The aim was to find the biaxial strain in its plane for which WMo3Se7S (single layer) has a film height of 3.391 Å, to a tolerance of 0.005 Å. Calculations were carried out with PBE in VASP. Runs are available at -2, -1, 0, +1 and +2 % and at no other settings.

We began at -2 %, which yielded 3.484 Å. An extreme setting was used for the first run, and its value exceeded the target. The remaining candidates therefore all lay to one side of it. Moving to -1 % gave 3.460 Å. The last two results, joined by a straight line, point to about +1.9 %. A calculation at the nearest available setting, +2 %, gave 3.389 Å. With 3.389 Å at +2 %, the target was met. In total, three runs were required.